# Control of band gap in InGaZnO4 (R3m) by biaxial strain in the (10-10) plane

At which biaxial strain in the (10-10) plane does the band gap of InGaZnO4 (R3m) come to 1.128 eV, within 0.005 eV? Calculations with PBEsol, performed in Quantum ESPRESSO 7.5, are used to answer this. Calculations are available only at the following settings: -1, -0.5, 0, +0.5 and +1 %.

A first calculation at +0.5 % yields 1.168 eV. The value is too high, and one run alone does not indicate the direction of change. A second run at -0.5 % gives 1.220 eV. A straight line through the last two runs reaches the target at about +1.27 %. The nearest available setting is +1 %, which gives 1.126 eV. This is within the tolerance of the target, and the search ends.

The table below lists each run described above, in the order performed.

```
strain (%),band gap (eV)
0.5,1.168
-0.5,1.220
1,1.126
```